At which biaxial strain in the (110) plane does the volume per atom of LaIrP (I4_1md) come to 20.08 Å³, within 0.01 Å³? Calculations with PET-OMAD-S in UPET answer this. For this exercise, the available settings are limited to -2.25, -1.5, -0.75 and 0 %.

A first calculation at 0 % yields 20.23 Å³. So far the result is too high, and it is known that stretching a crystal usually gives it more volume. The search therefore continues with −0.75 % and obtains 20.15 Å³. The last two runs, joined by a straight line, point to about −1.41 %. At −1.5 %, the nearest setting available, the result is 20.08 Å³. The target of 20.08 Å³ is now met within the tolerance, and the search is complete.